The question is which of 16 crystals that contain arsenic has a minimum direct gap of 1.7 eV, within 0.1 eV. We calculate the minimum direct gap with PBE0@PBE in GPAW 26.7.0, one candidate at a time. One thing to keep in mind: the structures were relaxed beforehand with a different method, PBEsol. What we already know for every candidate is the mean atomic mass, listed here.

| candidate | mean atomic mass (u) |
|---|---|
| Ga3In2As5 (C2) | 81.3 |
| RbLuAsI (R3m) | 115.6 |
| Al3Sb2As (P3m1) | 66.6 |
| AlGa2AsP2 (I-4m2) | 50.5 |
| Al2GaIn3As3P3 (Cm) | 65.5 |
| In2BAsP2 (Imm2) | 62.9 |
| Al5As3P2 (Cm) | 42.2 |
| Ca3In2As4 (Pnnm) | 72.2 |
| Ga3AsP2 (P3m1) | 57.7 |
| Ag3AsO3 (R3c) | 63.8 |
| AlAsO4 (P3_121) | 27.7 |
| Al2GaSb2As (Cm) | 73.7 |
| AlGaIn2As4 (Pm) | 78.3 |
| K4ZnAs2 (R-3m) | 53.1 |
| Al3Ga2InAs6 (Cm) | 65.4 |
| K2Be2SbAs (P-6m2) | 48.8 |

So for crystals that contain arsenic, the earlier results suggest a rule: when the mean atomic mass is higher, the minimum direct gap is mostly smaller. We use that to pick candidates.

1. First we calculate Al2GaIn3As3P3. The result is 2.4 eV.
2. We're over the target, so the next candidate should have a higher mean atomic mass. AlGaIn2As4 has 78.3 u, and it comes out at 1.7 eV.

That meets the target of 1.7 eV within the tolerance, so this crystal is the answer. The search took two runs.